The aim was to identify, among 14 crystals that contain tellurium, a crystal whose Young's modulus equals 22 GPa to within 2 GPa. Calculations at the PET-OMat-S+D3(BJ) level were run with UPET for one candidate at a time.

The volume per atom of each candidate is known from earlier calculations and is listed below.

```
candidate	volume per atom (Å³)
IrSbTe (Pca2_1)	21.92
Bi3Te2S (P-3m1)	31.46
As2Te2Se (R-3m)	25.73
Sb3AsTe4Se2 (R3m)	28.95
SiTeS (Ima2)	28.74
Zn3CdTe2Se2 (P3m1)	26.91
Bi2Sb2TeSe3S2 (Cm)	27.46
Mo2TeSe2S (Pm)	20.27
AlGaCuAgTe4 (I-4)	28.49
BiSb3Te3S3 (R3m)	28.22
W2Mo2Te3S5 (Cm)	20.89
Al8Te2Se3S3 (Cm)	24.83
GaInTeSe (Cm)	30.35
AlGa2InTe4 (P3m1)	31.22
```

Since, for crystals that contain tellurium, a larger volume per atom has mostly been accompanied by a lower Young's modulus in earlier results, candidates are chosen with this in view.

A first calculation for Mo2TeSe2S gave 88 GPa.

Since the last result was too high, a candidate with a larger volume per atom was taken. For As2Te2Se (25.73 Å³), 60 GPa was obtained.

A result above the target was obtained, so SiTeS was selected, having a larger volume per atom of 28.74 Å³. The calculation gave 22 GPa.

The search was concluded with SiTeS, whose value of 22 GPa meets the target of 22 GPa. Altogether, three runs were needed.